The aim is the biaxial strain in the (100) plane giving NaLiMg2F6 (Amm2) a minimum direct gap of 12.79 eV, within 0.02 eV, found by GLLB-SC calculations in GPAW. Structures had previously been relaxed with r2SCAN. Results are available solely for -2, -1, 0, +1 and +2 %.

The first run, at -1 %, gives 13.01 eV. This is too high, and the direction is not yet known, so a second run is made at +1 %, giving 12.79 eV. The target of 12.79 eV is thus met within the tolerance.